At which pressure does the density of states near the Fermi level of MnPd (C2/m) come to 0.823 states/eV per atom, within 0.004 states/eV per atom? The question was answered with PBEsol calculations carried out in VASP. Runs are available at 0, 3, 6 and 12 GPa and at no other settings, which means the setting in question can only be one of these.

Starting at 0 GPa, the calculation gives 0.738 states/eV per atom. With the first run placed at an extreme setting and its result too low, the remaining choices all lay on one side of it. The search therefore continued with 6 GPa, and the result there was 0.775 states/eV per atom.

Drawing a straight line through the two most recent points puts the target at roughly 13.8 GPa, and the run at 12 GPa, the nearest available setting, yields 0.824 states/eV per atom. This lies within the tolerance, so the search ends here after three runs.